We wanted to find the biaxial strain in the (11-20) plane at which Ge3Sn3N8 (R-3m) had a density of 6.69 g/cm³, give or take 0.02 g/cm³. For that we ran SevenNet-l3i5 in SevenNet. Only the settings -2, -1, 0, +1 and +2 % are admissible for the calculations.

To begin with we ran at 0 %, and the result was 6.78 g/cm³. At this point the value was too high. We knew that stretching a crystal usually lowers its density, so we moved to +1 %, which gave 6.69 g/cm³. That fell inside the tolerance, and we were done after two runs.